The task is to find the volume per atom at which the pressure of MgS (rock salt) reaches 3.3 GPa, within 0.3 GPa. This is answered by calculations with BLYP+D3(BJ) in VASP. Calculations can be carried out only at the following settings: 16.141, 16.801, 17.192 and 17.485 Å³.

At 17.485 Å³, the first calculation yields -3.3 GPa. The current value is too low. It is known that a smaller volume means a higher pressure, so the search continues with 16.801 Å³, which yields -0.2 GPa. A straight line through the last two runs reaches the target at about 16.03 Å³. The nearest available setting is 16.141 Å³, which gives 3.5 GPa. The result agrees with the target of 3.3 GPa within the tolerance, so the search is complete after three runs.